## Target volume per atom for LaSO (Cmce): a search over biaxial strain in the (010) plane

At which biaxial strain in the (010) plane does the volume per atom of LaSO (Cmce) reach 19.1 Å³, within 0.1 Å³? I answer this with SCAN calculations in VASP 6.6.1. The settings I can compute are limited to -3.6, -2.4, -1.2 and 0 %.

I start at 0 % and obtain 19.4 Å³.

So far the result is too high. Because stretching a crystal usually gives it more volume, the next run used -2.4 %. It gives 18.8 Å³.

Drawing a straight line through the last two results puts the target near -1.2 %. At -1.2 %, the nearest setting, I obtain 19.1 Å³.

The value is close enough to 19.1 Å³, so I end the search after three runs.